**Screening crystals of four elements for a target maximum zone-centre phonon frequency without LO shift**

We look for a crystal among 12 crystals of four elements whose maximum zone-centre phonon frequency without LO shift is 529.87 cm⁻¹, to within 20.00 cm⁻¹. Each candidate is calculated in turn, using PET-MAD-S 1.6 in UPET.

Earlier calculations provide one volume per atom per candidate. The table lists these values.

| candidate | structure | volume per atom (Å³) |
|---|---|---|
| Na2AlTlCl6 | P4/mmm | 30.063 |
| RbWAs2F | P4/mmm | 21.436 |
| Al8GaInSb10 | Cm | 29.977 |
| Ta4Nb4As3P5 | Pm | 16.453 |
| Al2GaInSe6 | P-3m1 | 24.389 |
| Al3In2Sb4N | R3m | 27.427 |
| SnPbBiAs | R3m | 37.148 |
| Sr4AlSbO8 | C2/m | 13.646 |
| HgPb5Te3S3 | P3m1 | 38.670 |
| ZrHfTiN3 | P3m1 | 11.139 |
| BaYSe2F | P4/mmm | 27.360 |
| NaCuSnN2 | P-4m2 | 15.427 |

For crystals of four elements, earlier results link the volume per atom and the maximum zone-centre phonon frequency without LO shift. Where the volume per atom is larger, the maximum zone-centre phonon frequency without LO shift is mostly lower. This guides the selection. Candidate one is NaCuSnN2. Its calculated maximum zone-centre phonon frequency without LO shift is 458.96 cm⁻¹. The target is higher than this result. A candidate with a smaller volume per atom is therefore chosen. ZrHfTiN3, at 11.139 Å³, gives 539.69 cm⁻¹. The tolerance is met by this crystal. The search took two runs in total.